We look for the biaxial strain in the (010) plane that brings the mean nearest-neighbour distance of GaIn3Sb2As2 (Cm) to 2.6215 Å within 0.0020 Å, calculating with PET-OMat-S in UPET 0.3.1. We can perform runs at -1.2, 0, +1.2 and +2.4 %, but at no other settings.

A first calculation at 0 % returns 2.6395 Å. The present result is too high, and stretching a crystal usually moves its atoms apart. This points to -1.2 % as the next setting. There the value comes out at 2.6229 Å. That is within the tolerance, and no further run is needed.